So, for CdSe (zinc blende): which pressure brings its lattice thermal conductivity at 300 K to 9.7 W/(m K), to within 0.2 W/(m K)? We'll work it out with PET-OMat-S, using UPET. The runs are limited to 0, 1.5, 3 and 4.5 GPa, with nothing in between.

Our first run is at 0 GPa, and it comes out at 10.4 W/(m K). Too high on the first try, and that was at the end of the range, so there is nothing further in that direction. We go to 3 GPa, which comes out at 8.1 W/(m K).

From a straight line through the last two runs, the target should be around 0.9 GPa. We run at 1.5 GPa, the nearest available setting, and get 9.8 W/(m K). So we're within the tolerance, and that ends the search.